Goal: among 8 crystals of three elements, find one whose electronic permittivity is 3.0 within 0.2. Calculations use PBEsol in VASP, one crystal at a time. For each candidate, the band gap is known from earlier calculations:

| candidate | structure | band gap (eV) |
|---|---|---|
| TiNiGe | half-Heusler | 0.647 |
| CsK3I4 | Pm-3m | 3.664 |
| MgWO4 | P2/c | 3.309 |
| MgGeO2 | R-3m | 0.911 |
| Cd3PbF8 | Pm-3m | 2.702 |
| MgCdS2 | Cm | 2.009 |
| Ca2SbI | R-3m | 0.991 |
| Rb3NaF4 | Pm-3m | 5.033 |

We use a trend from earlier results for crystals of three elements: where the band gap is larger, the electronic permittivity is mostly lower. The search begins with MgWO4. The result is 4.4. Since the result is too high, the next candidate has a larger band gap: CsK3I4, at 3.664 eV, giving 2.9. The target is met by CsK3I4, at 2.9, after two runs.